### Finding the biaxial strain in the (0001) plane that gives Na2TiMoO6 (R3) a target mean nearest-neighbour distance

For Na2TiMoO6 (R3), the mean nearest-neighbour distance should come to 1.9359 Å, within 0.0030 Å. Calculations with LDA in CP2K determine the biaxial strain in the (0001) plane needed. Calculations are available only at the following settings: -3, -1.5, 0, +1.5 and +3 %.

Starting at −1.5 %, the run gives 1.9210 Å. So far the result is too low. It is known that stretching a crystal usually moves its atoms apart. The search therefore continues with 0 % and obtains 1.9361 Å.

This lies within the tolerance of the target, so the search ends after two runs. The runs, interpolated, give about −0.02 % as the setting for exactly 1.9359 Å.